It is to be determined at which biaxial strain in the (100) plane a volume per atom of 12.98 Å³ ± 0.04 Å³ is obtained for Sr2TiNbO6 (P4/mmm). LDA calculations are run in VASP for this. Only the settings 0, +1.5, +3 and +4.5 % can be used for the runs.

The first run is made at 0 %, and 12.14 Å³ is obtained. It is known that stretching a crystal usually gives it more volume. With the current value too low, the search was therefore moved to +1.5 %, which gave 12.41 Å³. Linear estimation from the last two runs points to about +4.7 %, so +4.5 % is used as the nearest setting. This yields 12.99 Å³. The target of 12.98 Å³ is reached within the tolerance. No further settings were tried.